Problem: which of 12 crystals of four elements has a degree of spin polarisation near the Fermi level of 49 %, within 4 %? The degree of spin polarisation near the Fermi level is calculated for one candidate at a time with SCAN in VASP. Before these calculations, all structures were relaxed with a different method, r2SCAN.

The mean atomic mass of each candidate is already known and listed below.

| candidate | mean atomic mass (u) |
|---|---|
| Ba2CoMoO6 (Fm-3m) | 52.55 |
| VInAgF6 (F-43m) | 43.07 |
| Ba2TiVO6 (P4/mmm) | 46.95 |
| TiAl3Co3Mo (R-3m) | 50.20 |
| Mn2AlGaSn2 (P4mm) | 74.00 |
| Co5IrWMo (Amm2) | 95.83 |
| LaAl2FeO6 (P4/mmm) | 34.47 |
| V2CoNi2Si4 (P3m1) | 43.39 |
| VTlAgF6 (F-43m) | 53.02 |
| CoPdPtRu (Pmmm) | 115.38 |
| Al3CoNiPt (Amm2) | 65.61 |
| TiVPb2O6 (P4/mmm) | 60.92 |

To guide the choice, we use a trend from earlier results for crystals of four elements: those with a higher mean atomic mass mostly have a lower degree of spin polarisation near the Fermi level.

For Al3CoNiPt, the first candidate, the result is 10 %. To bring the value up, the next candidate has a lower mean atomic mass: V2CoNi2Si4 (43.39 u). It returns 50 %. This is the crystal we were looking for, so the search ends.